Which of the phosphorus-doped crystals reaches a given substitution energy

To find a crystal with a substitution energy of 3.4 eV, within 0.3 eV, candidates from a set of 13 phosphorus-doped crystals are calculated one by one. The calculations use r2SCAN in the unnamed plane-wave code.

The table below lists the change in volume per atom of each candidate, taken from earlier calculations.

```
candidate	crystal structure	defect	change in volume (%)
GeSb2Te4	R3m	P-doped, cell of 28 atoms	-3.36
MgSe	wurtzite	P-doped, cell of 48 atoms	-0.07
AlAgO2	R-3m	P-doped, cell of 52 atoms	2.94
ZrPdSn	half-Heusler	P-doped, cell of 24 atoms	-1.76
ZnGa2S4	P-42m	P-doped, cell of 28 atoms	0.79
LuAsO4	I4_1/amd	P-doped, cell of 48 atoms	-1.10
SrCa4O5	C2/m	P-doped, cell of 30 atoms	5.22
W2MoN3	R32	P-doped, cell of 24 atoms	3.99
GaTlTeSe	Ama2	P-doped, cell of 32 atoms	-1.78
AlGaBi2	Cm	P-doped, cell of 24 atoms	-3.81
Ni2B	I4/mcm	P-doped, cell of 24 atoms	3.24
ZnTe	zinc blende	P-doped, cell of 32 atoms	1.32
RuO2	P4_2/mnm	P-doped, cell of 24 atoms	4.45
```

Among phosphorus-doped crystals, earlier results suggest that a larger change in volume per atom mostly goes with a higher substitution energy. The search uses this to choose the next candidate.

The first candidate is P-doped W2MoN3, and its substitution energy comes out as 0.9 eV.

Too low, so the next choice is P-doped SrCa4O5, whose change in volume per atom is larger (5.22 %). The result is 7.3 eV.

Drawing a straight line through the last two points gives a change in volume per atom of roughly 4.47 % for the target, and the nearest remaining candidate, P-doped RuO2 (4.45 %), yields 3.6 eV.

It matches the target of 3.4 eV, so the search ends here.